The pressure is sought at which the density of CoRuSi4 (R-3m) comes to 5.672 g/cm³, within 0.030 g/cm³. The density is calculated with PBEsol in VASP. Given: calculations can be carried out at 0, 5, 10 and 20 GPa and at no intermediate or further setting.

First run, at 20 GPa: 6.045 g/cm³. The value is too high. Given that pressure raises the density, the appropriate next setting is 10 GPa. The run with 10 GPa gives 5.809 g/cm³.

The last two runs, joined by a straight line, put the target near 4.2 GPa. Run at 5 GPa, the closest available: 5.679 g/cm³. The result lies within the tolerance around the target 5.672 g/cm³. The search stops after three runs.